For ZnS (zinc blende), I look for the share of Zn replaced by Cd that brings the shear modulus to 17.20 GPa, with a tolerance of 0.90 GPa. Each run is a PBEsol calculation in Quantum ESPRESSO. For this question, I am limited to 0, 25, 50, 75 and 100 %.

I begin at 25 %, which gives 28.41 GPa. The value so far is too high, but I do not yet know which way to go. A second run at 75 % gives 20.59 GPa. A straight line through the last two runs reaches the target at about 97 %. The nearest setting available is 100 %, which gives 17.51 GPa. With this I have reached 17.20 GPa within the tolerance, after three runs in all.

Here, in the order in which I made them, are all the runs discussed so far.

```
share replaced (%)	shear modulus (GPa)
25	28.41
75	20.59
100	17.51
```